The question here is which strain along [110] under uniaxial stress brings the density of W (Pm-3n) to 19.18 g/cm³ within 0.01 g/cm³. It is answered with MS1 calculations in VASP. The choice is limited to -1.5, -1, -0.5 and 0 %, because runs were possible only at these settings.

The search begins at 0 %, and the result there is 19.15 g/cm³. Up to this point the value was too low. It is known that stretching a crystal usually lowers its density, so the search moved to -1 % and obtained 19.21 g/cm³. The last two runs give a linear estimate of about -0.50 %. The nearest setting to this is -0.5 %, where the result is 19.18 g/cm³. The difference from the target is within the tolerance, and the search was complete after three runs.

The following table gives every run from this section in the order of calculation.

```
strain (%)  density (g/cm³)
0                     19.15
-1                    19.21
-0.5                  19.18
```